Here the task is to pick, out of 10 crystals of space group I4/mmm, one whose c-axis Drude plasma energy is 5.6 eV, within 0.3 eV. Each candidate is run separately with PBEsol in VASP. For each candidate, the Fermi velocity is available from earlier calculations:

| candidate | mean Fermi velocity (×10⁵ m/s) |
|---|---|
| Al3In | 14.12 |
| Ti2Pd | 4.24 |
| Ti2AlPt | 3.35 |
| PtRhRu2 | 4.94 |
| Cu3Au | 10.29 |
| AlAu2 | 11.55 |
| HfAl2 | 5.71 |
| Ta2CuRu | 4.74 |
| LuC2 | 10.24 |
| AlIn3 | 12.24 |

Earlier results for crystals of space group I4/mmm show that those with a higher Fermi velocity mostly have a higher c-axis Drude plasma energy, which helps guide the choice.

1. A first run on AlIn3 yields 10.6 eV.
2. Since the result is above the target, I picked PtRhRu2, with a lower Fermi velocity of 4.94 ×10⁵ m/s, and got 9.0 eV.
3. Too high. Moving to a lower Fermi velocity, the next candidate is Ti2AlPt at 3.35 ×10⁵ m/s, giving 4.5 eV.
4. A straight line through the last two results puts the target at a Fermi velocity of about 3.74 ×10⁵ m/s. Of those left, Ti2Pd comes nearest (4.24 ×10⁵ m/s), and it gives 4.0 eV.
5. Against expectation, Ti2Pd lands further from the target, which shows that Fermi velocity isn't the only factor. Since the result is below the target, I picked Ta2CuRu, with a higher Fermi velocity of 4.74 ×10⁵ m/s, and got 5.5 eV.

This crystal matches 5.6 eV within tolerance, which ends the search.